Among 9 crystals that contain antimony, one is sought with an elastic constant C12 of 53.7 GPa, within 0.8 GPa. Since each elastic constant C12 must be calculated with rev-vdW-DF2 in CP2K, the candidates are taken one by one.

The following table gives the volume per atom of the candidates, as obtained in earlier calculations.

```
candidate    structure  volume per atom (Å³)
YSb          rock salt                29.774
K2Sn2SbP          P3m1                33.681
ScSbTeSe2          R3m                27.557
GeSb2Se4           R3m                26.567
BiSbSe3            R3m                28.710
BSb        zinc blende                18.474
AlSb       zinc blende                30.207
SnBiSbTe4          R3m                34.641
BaLiSb           P-6m2                32.045
```

The choice is guided by earlier results for crystals that contain antimony, which show that those with a larger volume per atom mostly have a lower elastic constant C12. Starting with AlSb, the elastic constant C12 is found to be 35.5 GPa. The value is below the target, which points to a smaller volume per atom. Accordingly, GeSb2Se4 (volume per atom 26.567 Å³) is calculated and gives 24.6 GPa. This departs from the rule of thumb: GeSb2Se4 lies further from the target. The volume per atom is thus not the only factor, and the search proceeds. Since the value lies below the target, BSb follows, with its smaller volume per atom of 18.474 Å³. It yields 53.7 GPa. This agrees with the target of 53.7 GPa within the tolerance, which identifies the crystal sought after three runs.